# Which of the crystals of two elements has the desired elastic constant C44?

The question is which of 10 crystals of two elements has an elastic constant C44 of 19 GPa, within 2 GPa. The elastic constant C44 was calculated for one candidate at a time, with revPBE in GPAW. The table below gives the volume per atom of the candidates, taken from earlier calculations.

| candidate | structure | volume per atom (Å³) |
|---|---|---|
| ZnO | rock salt | 10.35 |
| MgTe | wurtzite | 35.32 |
| AlSb | wurtzite | 30.64 |
| Mg2Pt | antifluorite | 21.10 |
| ScSb | rock salt | 25.96 |
| PbS | rock salt | 27.70 |
| MgO | wurtzite | 12.49 |
| TiCo | CsCl type | 13.58 |
| ScBi | rock salt | 27.97 |
| AlN | zinc blende | 10.89 |

For crystals of two elements, previous results indicate that the volume per atom and the elastic constant C44 tend to move in opposite directions: where the volume per atom is larger, the elastic constant C44 is mostly lower. This informs the order of candidates.

The calculation for TiCo, the first candidate, gives 69 GPa.

That is too high, so the next candidate should have a larger volume per atom: Mg2Pt, at 21.10 Å³. It gave 22 GPa.

The value is too high. Moving to a larger volume per atom, the next candidate was ScSb, with 25.96 Å³, and it gave 23 GPa.

Contrary to the expected trend, ScSb took the result further from the target. The volume per atom alone does not decide the outcome. Since the result is above the target, I chose a crystal with a larger volume per atom, namely PbS (27.70 Å³), which gave 20 GPa.

This crystal is therefore the one that was sought.